The search covers 9 crystals that contain aluminium. Goal: a minimum direct gap of 2.72 eV, within 0.10 eV. Each candidate is run separately with PBE in CP2K 2026.2.

Below, the volume per atom of each candidate, taken from earlier calculations.

| candidate | structure | volume per atom (Å³) |
|---|---|---|
| SrHfAl2O6 | P4/mmm | 10.24 |
| AlBN2 | P-6m2 | 10.18 |
| GaAlN2 | P-6m2 | 10.89 |
| AlBN2 | R3m | 8.32 |
| Al4SbAs3 | I-42m | 25.23 |
| AlIn3O6 | Cm | 12.90 |
| Sc2AlInN4 | R-3m | 11.17 |
| LaYAl2O6 | I-42m | 10.77 |
| Al2Ga5InP8 | Cm | 21.68 |

For crystals that contain aluminium, a larger volume per atom has mostly come with a smaller minimum direct gap in earlier results, and the choice uses this.

1. A first run on Sc2AlInN4 returns a minimum direct gap of 2.12 eV.
2. To bring the value up, the next candidate has a smaller volume per atom: AlBN2 (R3m) (8.32 Å³). It returns 4.04 eV.
3. The last two points suggest, on a straight line, a volume per atom of about 10.28 Å³. With 10.24 Å³, SrHfAl2O6 is the closest remaining choice, giving 2.79 eV.

Done in three runs: this crystal is the one that was looked for.